For TiO2 (I4_1/amd), the density depends on the biaxial strain in the (110) plane. The search seeks a density of 3.802 g/cm³, within 0.007 g/cm³. The calculations use Quantum ESPRESSO with PBEsol. Calculations are available only at 0, +1.5, +3 and +4.5 %.

The search starts at 0 %. This gives 3.902 g/cm³. So far the value was too high. The search moved to +1.5 % because stretching a crystal usually lowers its density. This run gave 3.850 g/cm³. By a linear estimate, the target lies at about +2.9 %. The run is made at +3 %, the nearest possible setting. It yields 3.802 g/cm³. The value is within the tolerance of the target, so the search stopped.